# Searching crystals of three elements for a wanted density

Among 11 crystals of three elements, we look for a density of 7.39 g/cm³. Anything within 0.20 g/cm³ will do. The density comes from PBE+D3(BJ) calculations in VASP 6.6.1, done for one candidate after another.

To guide the choice, we use the mean atomic mass. It is known for all candidates, as listed below.

| candidate | structure | mean atomic mass (u) |
|---|---|---|
| VAlS4 | P-6m2 | 34.36 |
| InAgSn | half-Heusler | 113.80 |
| NbBiC2 | R3m | 81.48 |
| ZrHfCl8 | P2 | 55.33 |
| WTeSe | P6_3mc | 130.14 |
| Ta4RuS8 | P-3m1 | 83.18 |
| InAgSn | I4mm | 113.80 |
| SiSn3S8 | P-3m1 | 53.39 |
| PtWS4 | C2/m | 84.53 |
| TaSeS | P-3m1 | 97.33 |
| Bi2SbS3 | P3m1 | 105.98 |

Among crystals of three elements, a higher mean atomic mass mostly goes with a higher density. This guides our choice.

1. We begin with ZrHfCl8. Its calculated density is 3.35 g/cm³.
2. With the result below the target, the search moved to InAgSn (half-Heusler), whose mean atomic mass is higher at 113.80 u, and obtained 7.32 g/cm³.

This crystal is the one we were looking for.